**Which crystal to pick among films with (110) faces for a target ionisation energy**

Among 13 films with (110) faces, the task is to find one with an ionisation energy of 5.822 eV, within 0.090 eV. Candidates were run with PBEsol in GPAW, one by one. Below, each candidate is listed with its band gap as found in earlier calculations.

```
candidate         crystal structure                    film  band gap (eV)
Ge(110)                        Ia-3         7.4 Å, H-capped           0.58
AlP(110)                zinc blende                   7.7 Å           1.32
CdS(110)                          –  10 Å, S at the surface           1.52
GeSnO4(110)                  I4_1md                   4.6 Å           2.10
CdSe(110)               zinc blende                  10.7 Å           1.21
NaLiCl2(110)                 P4/mmm                  13.4 Å           5.34
Ga2Cu2Te3Se(110)                  –  8 Å, Se at the surface           0.93
CdSnAs2(110)                  I-42d                   6.5 Å           0.25
GaSb(110)               zinc blende                   8.6 Å           0.52
KCl(110)                  rock salt                   8.8 Å           4.46
NaI(110)                  rock salt                   9.1 Å           3.30
ZnO(110)                zinc blende                   9.7 Å           1.13
CsCl(110)                 rock salt                  12.2 Å           4.26
```

Earlier data on films with (110) faces point the way here. Those with a larger band gap mostly show a higher ionisation energy.

First in line is NaLiCl2(110). Its ionisation energy is 6.702 eV. Since the value is too high, the next candidate should have a smaller band gap. That is CsCl(110), at 4.26 eV, and it yields 5.510 eV. A straight-line estimate through the last two results lands at a band gap of about 4.54 eV. Since KCl(110), at 4.46 eV, is closest among the rest, it was run next and gave 5.855 eV. The search is finished: this is the crystal that was sought, found after three runs.